# Search over the biaxial strain in the (0001) plane for a target density in Ni7Si4 (P-6m2)

At which biaxial strain in the (0001) plane does Ni7Si4 (P-6m2) attain a density of 6.742 g/cm³ (tolerance 0.010 g/cm³)? This is addressed with MACE-MPA-0 calculations performed in MACE. Calculations are available only at the following settings: -0.5, 0, +0.5 and +1 %.

The first run, at 0 %, gives 6.816 g/cm³. It is known that stretching a crystal usually lowers its density. As the value so far is too high, the search moves to +1 %, which gives 6.721 g/cm³. The target lies between the results at 0 % and +1 %. The intermediate setting +0.5 % gives 6.769 g/cm³. No setting meets the tolerance. The target of 6.742 g/cm³ lies between the results for +0.5 % and +1 %, which are neighbouring settings, but neither result is close enough. The closest is +1 %, at 6.721 g/cm³. Linear interpolation between the two places the target at about +0.78 %.